We want to find, among 9 crystals that contain lead, one with a mean nearest-neighbour distance of 2.247 Å give or take 0.030 Å. Each candidate is calculated in turn using the unnamed plane-wave code with r2SCAN.

Each candidate's mean atomic mass is available from the outset and is listed below.

\begin{tabular}{lr}
\hline
candidate & mean atomic mass (u) \\
\hline
Ge3Pb2C (P3m1) & 107.4 \\
La12Mg2InPb (P1) & 127.3 \\
SiSnPb8 (Cm) & 180.4 \\
MgSnPb2Te4 (P2/m) & 133.5 \\
Ge11Pb3 (R3m) & 101.5 \\
ZrHf3Pb8 (Cm) & 190.4 \\
HgPbF3 (R3c) & 93.0 \\
BaHf2PbO6 (P4/mmm) & 79.8 \\
Nb6PbSe16 (Amm2) & 88.2 \\
\hline
\end{tabular}

In earlier results for crystals that contain lead, the mean nearest-neighbour distance was mostly larger where the mean atomic mass was higher. We use that to pick the next candidate.

For SiSnPb8, the first candidate, we get 2.868 Å. Too high, so we pick a candidate with a lower mean atomic mass. La12Mg2InPb has 127.3 u and gives 3.398 Å. With La12Mg2InPb, the result moved away from the target. The mean atomic mass is a useful guide here, but not a complete one. We need to come down, so we try BaHf2PbO6, whose mean atomic mass of 79.8 u is lower. The calculation gives 2.249 Å. The result lies within the tolerance, which makes this crystal the answer.